The aim of this search is to find which of 12 crystals of space group R-3m has a maximum zone-centre phonon frequency without LO shift of 516.20 cm⁻¹, within 20.00 cm⁻¹. The maximum zone-centre phonon frequency without LO shift is calculated with PBE in VASP for one candidate at a time. Earlier calculations provide the mean nearest-neighbour distance of each candidate, and the table below summarises them.

```
candidate  mean nearest-neighbour distance (Å)
Na2HCl                                  2.6234
CsLi6BiO6                               2.0931
K2BrCl                                  3.2476
K2Sn2O3                                 2.3455
TaAlO4                                  2.0645
AgSbS2                                  2.7799
Cs2IF                                   3.3505
Ag2BrCl                                 2.8452
Ba2TeO                                  3.0678
NaRuO2                                  2.1700
Sb                                      2.9538
MgZn4O5                                 2.1543
```

Earlier results for crystals of space group R-3m indicate that a larger mean nearest-neighbour distance mostly goes together with a lower maximum zone-centre phonon frequency without LO shift. The choice of candidates was based on this.

Starting with AgSbS2, the calculated maximum zone-centre phonon frequency without LO shift is 239.42 cm⁻¹. This is too low, so a crystal with a smaller mean nearest-neighbour distance is tried next: NaRuO2, whose mean nearest-neighbour distance is 2.1700 Å. It gives 483.55 cm⁻¹. The last two results define a straight line that reaches the target at a mean nearest-neighbour distance of about 2.0884 Å. Of the candidates not yet calculated, CsLi6BiO6 (2.0931 Å) is closest, and its result is 528.03 cm⁻¹. This crystal is therefore the one that was sought, found after three runs.